The task is to find which of 15 crystals that contain molybdenum has a transverse speed of sound of 4.18 km/s, within 0.10 km/s. The transverse speed of sound is computed with PBE in VASP, one candidate at a time. Earlier calculations give the following values of volume per atom for the candidates:

```
candidate,structure,volume per atom (Å³)
Al4RuMo,Cmmm,14.76
NbMo2,Fmmm,16.46
Mo2AsP,Pmn2_1,15.53
NbMo,CsCl type,16.81
AlCo2Mo,P4/mmm,12.24
MoC,rock salt,10.43
Ti2MoN3,P-3m1,9.76
TaMo3C4,Pm-3m,10.63
Li6MoO6,R-3,9.94
TiMoN2,Imm2,9.89
CuMo,P4/mmm,13.91
TaNbMo3,R3m,16.66
WMoSi4,Cmmm,13.64
Zn3Mo,Cu3Au type,14.47
TaMoSi2,R-3m,16.37
```

Earlier results for crystals that contain molybdenum show that those with a larger volume per atom mostly have a lower transverse speed of sound. We use this to guide the choice of the next candidate.

The calculation for AlCo2Mo, our first candidate, returns 3.98 km/s.

Too low. We move to a crystal with a smaller volume per atom, namely TaMo3C4 (10.63 Å³), which gives 4.12 km/s.

That result is within the tolerance, so this crystal is the one sought.